Calculations with PW91, performed in SIESTA, were used to establish at which biaxial strain in the (001) plane the density of Ti2Pt2SiGe (P-4m2) came to 9.250 g/cm³ within a tolerance of 0.010 g/cm³. Only the settings -0.75, 0, +0.75 and +1.5 % were accessible to the calculations.

Starting at 0 %, the calculation gave a value of 9.230 g/cm³. The current value was too low, and because stretching a crystal usually lowers its density, the search turned to the side this implied. At -0.75 % the result was 9.278 g/cm³. The search ended without a setting inside the tolerance. Results at the adjacent settings -0.75 % and 0 % bracketed the target of 9.250 g/cm³, with 0 % the closer at 9.230 g/cm³. Interpolating linearly, the target would have been reached at roughly -0.31 %.